Which biaxial strain in its plane brings the mean nearest-neighbour distance of ZrTiSe4 (single layer) to 2.5732 Å within 0.0008 Å? Runs with GFN1-xTB in tblite 0.8.0 answer this. The search is limited to -1, -0.5, 0, +0.5 and +1 %. Runs at other settings are not possible.

At +1 %, the first run gives 2.5795 Å.

So far the result is too high. We know that stretching a crystal usually moves its atoms apart. This points to +0.5 %, which gives 2.5756 Å.

The linear estimate is about +0.19 %. We use 0 %, the nearest setting, and obtain 2.5717 Å.

The search ends without a match. The target of 2.5732 Å falls between the results for 0 % and +0.5 %, but both miss the tolerance. 0 % comes closest, at 2.5717 Å. Linear interpolation gives about +0.19 % for the target.

The runs appear below in the order in which they were done.

```json
[
  {"strain (%)": 1, "mean nearest-neighbour distance (Å)": 2.5795},
  {"strain (%)": 0.5, "mean nearest-neighbour distance (Å)": 2.5756},
  {"strain (%)": 0, "mean nearest-neighbour distance (Å)": 2.5717}
]
```